**Matching a required in-plane stress of AlIn3Cu4O8 (C2/m) through the biaxial strain in the (001) plane**

The question was at which biaxial strain in the (001) plane AlIn3Cu4O8 (C2/m) would have an in-plane stress of 3.745 GPa, to within 0.400 GPa. Calculations with PBEsol in VASP were used to answer it. The only settings at which runs could be carried out were -1.5, -0.75, +0.75 and +1.5 %.

The search began at +0.75 %, with a result of 1.869 GPa.

At this point the value was too low. From physics, more stretching needs more tensile stress. Following this, +1.5 % was run next and gave 3.696 GPa.

The result was within the tolerance, and the search ended here after two runs.